Using PBEsol in VASP, we look for the biaxial strain in the (0001) plane that brings the minimum direct gap of AlN (wurtzite) to 4.202 eV, within 0.030 eV. The runs can only be made at the following settings: -2.25, -1.5, -0.75 and 0 %.

At 0 %, the first run gives a value of 4.112 eV.

The first run was made at an extreme setting, and the result was below the target. This leaves settings on one side only. We therefore try −0.75 % next and obtain 4.267 eV.

The search ends without a match. Between −0.75 % and 0 % the result passes 4.202 eV, yet both values stay outside the tolerance. The best available choice is −0.75 %, which gives 4.267 eV. A linear estimate places the target at about −0.44 %.